For PbS (rock salt), we search for the share of S replaced by Te that gives a Poisson's ratio of 0.2516 within 0.0008. The calculations use PBE in VASP. The available settings are 0, 25, 50, 75 and 100 %, and no others.

We start at 25 % and obtain 0.2618. The value is too high. With only one run we cannot tell the direction, so we try 0 % as well and obtain 0.2621. This moves away from the target, so the next run lies on the other side, at 50 %. It gives 0.2577.

We move further in the same direction, to 100 %, since the last step falls short. This yields 0.2451. The last two runs, joined by a straight line, point to about 74 %. At 75 %, the nearest available setting, the result is 0.2520. This is close enough to the target of 0.2516, which ends the search after five runs.